**Crystals that contain lithium and their shear moduli: finding a match**

We have 10 crystals that contain lithium and want one whose shear modulus is 10 GPa, plus or minus 2 GPa. One candidate at a time, we calculate it with r2SCAN+D3(BJ) in the unnamed plane-wave code. Earlier calculations give us the volume per atom for each candidate. They are collected here:

| candidate | structure | volume per atom (Å³) |
|---|---|---|
| LiAsI4 | C2/m | 33.399 |
| LiMgBi | half-Heusler | 22.251 |
| Sr3LiNbO6 | R-3c | 13.901 |
| LiWO3 | R-3c | 10.297 |
| Na3Li5Se4 | P-43m | 20.567 |
| Sr3LiTaO6 | R-3c | 13.938 |
| Sr3LiSbO6 | R-3c | 13.889 |
| LiAsBr4 | C2/m | 26.420 |
| LiCuS | half-Heusler | 13.715 |
| Na7LiSe4 | P-43m | 24.369 |

The choice is guided by earlier results for crystals that contain lithium, in which a larger volume per atom mostly came with a lower shear modulus.

1. So we try Sr3LiSbO6 first, and the shear modulus is 55 GPa.
2. The result is above the target, so we pick a crystal with a larger volume per atom, namely LiAsBr4 at 26.420 Å³, and get 10 GPa.

So this crystal is the match, and the search ends after two runs.